Finding the pressure that gives Sr3BiAs (Pm-3m) a chosen lattice parameter a

Which pressure gives Sr3BiAs (Pm-3m) a lattice parameter a of 5.631 Å within 0.010 Å? Runs with r2SCAN in VASP answer this. Only the settings 0, 1.5, 3 and 4.5 GPa are available for runs.

At 3 GPa: 5.698 Å.

As pressure usually shortens the lattice parameters, a value that is too high points to 4.5 GPa. That run gives 5.635 Å. That matches 5.631 Å within tolerance, and the search stops here, after two runs.